The aim here is to find the biaxial strain in the (111) plane at which the strain normal to the plane of AlN (rock salt) reaches −0.18 %, within 0.03 %. The calculations use PBEsol in VASP. The settings available for the runs were -2, -1, +1 and +2 %, and no others.

The first run, at −1 %, gives 0.17 %. The value so far is too high. Since a crystal that is stretched in a plane usually gets thinner across it, the next setting should lie on the side that corrects this, so we try +2 %, which gives −0.32 %. From the last two runs, a linear estimate gives about +1.1 %. We take the nearest available setting, +1 %, and obtain −0.16 %. That is close enough to the target of −0.18 %, and the search stops after three runs.